### Matching a required maximum lasting d-shell moment within a set of crystals that contain nitrogen

Among 10 crystals that contain nitrogen, I look for a maximum lasting d-shell moment of 0.077 μB within 0.004 μB. Each candidate is calculated in turn with PBEsol+DMFT in w2dynamics. All structures were relaxed with r2SCAN prior to the calculations reported here. The DMFT results are for the paramagnetic state at 600 K. Earlier calculations give the maximum instantaneous d-shell moment for each candidate, as summarised below.

| candidate | structure | max. instantaneous moment of a d shell (μB) |
|---|---|---|
| Ti2N | I4_1/amd | 1.56 |
| HfTi2N | Cmmm | 1.57 |
| TaWMoN3 | R3 | 1.68 |
| W3MoN4 | P-6m2 | 1.71 |
| TaNbN2 | P-3m1 | 1.60 |
| HfCuN2 | P3m1 | 0.42 |
| ZrMo2CN2 | Imm2 | 1.74 |
| HfTa2NbN4 | Pmm2 | 1.58 |
| VW3N5 | Cm | 1.77 |
| TiTaN | P4/nmm | 1.46 |

Since earlier results for crystals that contain nitrogen mostly pair a larger maximum instantaneous d-shell moment with a larger maximum lasting d-shell moment, I use the maximum instantaneous d-shell moment to pick which candidate to try.

1. A first calculation for W3MoN4 yields 0.131 μB.
2. With the result above the target, I move to Ti2N, whose maximum instantaneous d-shell moment of 1.56 μB is smaller. The calculation gives 0.101 μB.
3. Drawing a straight line through the two most recent results, I place the target at a maximum instantaneous d-shell moment of about 1.44 μB. Among those left, TiTaN (1.46 μB) lies nearest and gives 0.079 μB.

I therefore take this crystal as the one I was looking for, since its result meets the target within the tolerance. In total I made three runs.